The aim is to find, among 11 crystals of space group Imm2 that contain phosphorus, a crystal with a band gap of 0.739 eV within 0.060 eV. Candidates are calculated one after another with TPSS in VASP. The crystal structures had been relaxed with PBEsol before these calculations.

The table below lists the mean atomic mass of each candidate, which is already known.

```
candidate  mean atomic mass (u)
Al3Ga2P5                     38
In3SbAsP                     95
GaIn2AsP2                    73
GaIn2Sb2P                    96
Al2GaAsP2                    43
Ga2B3P5                      33
Ga3BiAsP                     87
GaSb2AsP2                    75
Al3BiAsP                     66
AlIn2Sb2P                    89
In3BiAsP                    110
```

Earlier results for crystals of space group Imm2 that contain phosphorus show that those with a higher mean atomic mass mostly have a smaller band gap. This guides the choice of candidates. We start with AlIn2Sb2P, which gives 0.231 eV. The value falls short of the target, so the next choice is Al3BiAsP, whose mean atomic mass is lower at 66 u. Its result is 0.778 eV. The result is close enough to 0.739 eV, so this crystal is the one the search was looking for.